At which share of Ag replaced by Li does the band gap of Ag2CO3 (P2_1/m) reach 3.97 eV, within 0.50 eV? We answer this with PBEsol calculations in Quantum ESPRESSO. We can only run the calculations at 0, 25, 50, 75 and 100 %.

Run one is at 50 %. It gives 1.84 eV. That is too low. One run does not show which way to go, so a second run follows at 25 %. It gives 0.90 eV. Wrong direction. Going to the other side, at 100 %, gives 4.90 eV. From the last two runs, a linear estimate points to 83 %. Rounding to the nearest available setting, we run at 75 % and obtain 2.50 eV. No setting meets the tolerance. The target 3.97 eV falls between 75 % and 100 %, two neighbouring settings, and the closer of the two is 100 % at 4.90 eV. Interpolating linearly between them gives about 90 %.

For reference, here are all the runs from this search, in the order they were carried out:

| share replaced (%) | band gap (eV) |
|---|---|
| 50 | 1.84 |
| 25 | 0.90 |
| 100 | 4.90 |
| 75 | 2.50 |